# A screen of crystals that contain oxygen by Young's modulus

Out of 9 crystals that contain oxygen, which one has a Young's modulus of 68 GPa (within 5 GPa)? To find out, we calculated the Young's modulus for the candidates one after the other, using SevenNet-0 in SevenNet. From earlier calculations we already know the volume per atom for every candidate. These values are shown here:

| candidate | structure | volume per atom (Å³) |
|---|---|---|
| LuScTaNbO8 | P2 | 12.380 |
| ScInCu2O4 | P312 | 13.676 |
| BaZrO2F2 | R3m | 15.201 |
| ZrNiO3 | R-3 | 11.772 |
| Sr2I2O | Cmmm | 31.573 |
| GaBi3O6 | R3 | 14.942 |
| Li2V3MnO8 | R3m | 10.871 |
| TiTaNb2O8 | Pm | 11.878 |
| Sc2GaInO6 | R32 | 11.840 |

Our choice was guided by earlier results for crystals that contain oxygen, where those with a larger volume per atom mostly have a lower Young's modulus.

We started with ZrNiO3, which gives 149 GPa.

Since this is too high, the next candidate should have a larger volume per atom. We chose BaZrO2F2 (15.201 Å³) and got 72 GPa.

This matches 68 GPa within the tolerance, so the search is over.